Here we search for the biaxial strain in the (110) plane that gives MnAlCo2 (Heusler) a volume per atom of 11.4 Å³, within 0.1 Å³, using PBEsol in VASP 6.6.1. Only the settings -1.6, -0.8, 0, +0.8 and +1.6 % are available for runs.

At 0 %, the first result is 11.1 Å³. Because stretching a crystal usually gives it more volume, a value that is too low points to +0.8 %. That run gives 11.2 Å³. A linear estimate from the last two runs points to about +2.40 %, so we run at +1.6 %, the closest setting, and get 11.4 Å³. That is close enough to 11.4 Å³, so we stop.